The aim is to find the pressure at which the minimum direct gap of KScSn2O6 (P4/mmm) equals 2.438 eV to within 0.050 eV. Calculations were performed with PBEsol in Quantum ESPRESSO. The computed settings are restricted to 0, 4, 8 and 12 GPa.

At 0 GPa, the first calculation yields 2.336 eV. An end setting was used first and its value is too low. Only one side is left to search, and 8 GPa comes next, with 2.664 eV.

From a straight line through the previous two runs, the target is expected at about 2.5 GPa. The next run was therefore made at 4 GPa and gives 2.596 eV. Neither 0 GPa nor 4 GPa, which are neighbouring settings, gives a result within the tolerance of the target, although the target of 2.438 eV lies between their results. The closer of the two is 0 GPa, at 2.336 eV. The target would be reached at about 1.6 GPa on a straight line between them.

Table of all runs, in order of execution:

| pressure (GPa) | minimum direct gap (eV) |
|---|---|
| 0 | 2.336 |
| 8 | 2.664 |
| 4 | 2.596 |